The goal is a mean nearest-neighbour distance of 1.4669 Å for NaN3 (C2/m), with a tolerance of 0.0020 Å, and the setting we vary is the pressure. Each run is a PBEsol calculation in Quantum ESPRESSO. The set of possible runs is limited to 0, 1.5, 3, 4.5 and 6 GPa.

We start at 0 GPa and get 1.5066 Å.

The value so far is too high. We know that pressure usually brings the atoms closer together, so the next setting should lie on the side that corrects this. That points to 3 GPa, which gives 1.4794 Å.

If we draw a straight line through the last two runs, it reaches the target at about 4.4 GPa. The nearest setting we can use is 4.5 GPa, and that gives 1.4724 Å.

A straight line through the last two results hits the target at roughly 5.7 GPa. The nearest setting to that is 6 GPa, which gives 1.4665 Å.

Since this is within the tolerance of the target value, there is no need for another run.